We want to find, among 17 films with (100) faces that contain niobium, a crystal whose surface energy is 2.95 J/m², allowing 0.10 J/m². The surface energy is calculated for one candidate after another with PBEsol in VASP. From earlier calculations we already know the mean nearest-neighbour distance of every candidate. They are collected here.

```json
[
  {"candidate": "Nb3Al8(100)", "crystal structure": "C2/m", "film": "9.2 Å", "mean nearest-neighbour distance (Å)": 2.6913},
  {"candidate": "NbAl3(100)", "crystal structure": "I4/mmm", "film": "3.8 Å", "mean nearest-neighbour distance (Å)": 2.6388},
  {"candidate": "NbNi3(100)", "crystal structure": "Pmmn", "film": "6.3 Å", "mean nearest-neighbour distance (Å)": 2.4803},
  {"candidate": "TiNbO4(100)", "crystal structure": "Imm2", "film": "7.8 Å", "mean nearest-neighbour distance (Å)": 1.8439},
  {"candidate": "NbO2(100)", "crystal structure": "C2/m", "film": "6.1 Å", "mean nearest-neighbour distance (Å)": 1.9068},
  {"candidate": "MgTaNbO6(100)", "crystal structure": "P-42_1m", "film": "9.5 Å", "mean nearest-neighbour distance (Å)": 1.9109},
  {"candidate": "ScNbSi2(100)", "crystal structure": "Pmn2_1", "film": "3.7 Å", "mean nearest-neighbour distance (Å)": 2.5118},
  {"candidate": "Nb2AsP(100)", "crystal structure": "Imm2", "film": "10.1 Å", "mean nearest-neighbour distance (Å)": 2.4854},
  {"candidate": "NbWMo(100)", "crystal structure": "Fmm2", "film": "4.8 Å", "mean nearest-neighbour distance (Å)": 2.5320},
  {"candidate": "Ta5Nb(100)", "crystal structure": "P2/m", "film": "5.7 Å", "mean nearest-neighbour distance (Å)": 2.6627},
  {"candidate": "NbMo2(100)", "crystal structure": "Fmmm", "film": "4.8 Å", "mean nearest-neighbour distance (Å)": 2.5183},
  {"candidate": "TaNb(100)", "crystal structure": "P2_1/m", "film": "8.4 Å", "mean nearest-neighbour distance (Å)": 2.6942},
  {"candidate": "NbAl2Ru(100)", "crystal structure": "I-4m2", "film": "3.9 Å", "mean nearest-neighbour distance (Å)": 2.5585},
  {"candidate": "Nb3V(100)", "crystal structure": "Pmma", "film": "6.4 Å", "mean nearest-neighbour distance (Å)": 2.5838},
  {"candidate": "Nb2MnCrP2(100)", "crystal structure": "Pmn2_1", "film": "7.0 Å", "mean nearest-neighbour distance (Å)": 2.3747},
  {"candidate": "LaNbSi2O8(100)", "crystal structure": "I-4m2", "film": "10.3 Å", "mean nearest-neighbour distance (Å)": 1.7303},
  {"candidate": "NbWMoSi6(100)", "crystal structure": "Fmm2", "film": "6.8 Å", "mean nearest-neighbour distance (Å)": 2.5577}
]
```

In earlier results for films with (100) faces that contain niobium, the mean nearest-neighbour distance and the surface energy mostly rise together: a larger mean nearest-neighbour distance tends to come with a higher surface energy. This informs which candidate we take. First we calculate Nb2AsP(100) and obtain 2.67 J/m². That is too low, so we turn to a crystal with a larger mean nearest-neighbour distance: Nb3V(100), whose mean nearest-neighbour distance is 2.5838 Å. It gives 2.74 J/m². Too low. The next candidate, Ta5Nb(100), has a larger mean nearest-neighbour distance of 2.6627 Å and gives 2.92 J/m². This is the crystal we were looking for, and the search ends here.